The question was which share of K replaced by Cs brings the density of KBr (CsCl type) to 3.90 g/cm³, give or take 0.06 g/cm³. I answered it with PBE runs in VASP. We can only run it at 0, 25, 50, 75 and 100 %.

First I tried 50 %. The result was 3.60 g/cm³. The value was too low. With one point I didn't know the direction, so I tried 0 %. That gave 3.00 g/cm³. Drawing a straight line through the last two points gives about 75 %. The closest I could run was 75 %, which gave 3.89 g/cm³. This lies within the tolerance of the target. The search took three runs.